This search looks for the shear strain between [001] and [110] that brings the mean nearest-neighbour distance of PtRhPb4 (I422) to 2.88 Å (tolerance 0.01 Å). Calculations use PET-OMAD-S in UPET. The available settings are limited to 0, +2.25, +4.5 and +6.75 %, and the answer must be sought among these.

First run at 0 %: 2.92 Å. Since the first run already used an extreme setting and its value was too high, the search can only move one way. +2.25 % is next and gives 2.91 Å.

Good direction, too small a step. Going further to +4.5 % gives 2.90 Å. Still not there, though the direction is right. At +6.75 % we get 2.88 Å. That matches 2.88 Å within the tolerance. Search finished.

The table below collects the runs above, oldest first.

<table>
<tr><th>strain (%)</th><th>mean nearest-neighbour distance (Å)</th></tr>
<tr><td>0</td><td>2.92</td></tr>
<tr><td>2.25</td><td>2.91</td></tr>
<tr><td>4.5</td><td>2.90</td></tr>
<tr><td>6.75</td><td>2.88</td></tr>
</table>